Which of 10 crystals that contain phosphorus has an effective electron mass of 0.045 mₑ, to within 0.010 mₑ? Calculations with PBEsol+D3(BJ) in SIESTA, one candidate at a time, answer this. The band gap of each candidate is already known from earlier calculations and is listed below.

| candidate | band gap (eV) |
|---|---|
| SrCa2P2O8 (R-3m) | 5.40 |
| K5AuAsP (P6_3mc) | 0.69 |
| In7As3P4 (Cm) | 0.38 |
| GaBSbP (R3m) | 0.68 |
| AlIn5P6 (P3m1) | 1.08 |
| In3BP4 (P-43m) | 0.51 |
| GaInAsP (Pmm2) | 0.43 |
| Al5As2P3 (R3m) | 1.20 |
| Al7Sb4P3 (Imm2) | 0.63 |
| Al4SbAs2P (Amm2) | 0.64 |

For crystals that contain phosphorus, previous results suggest that the effective electron mass is usually larger when the band gap is larger. This steers the search. Starting with SrCa2P2O8, the result is 1.115 mₑ. Since the value is too high, a crystal with a smaller band gap comes next. That is GaInAsP, at 0.43 eV, and it yields 0.041 mₑ. This crystal is the one sought, which ends the search after two runs.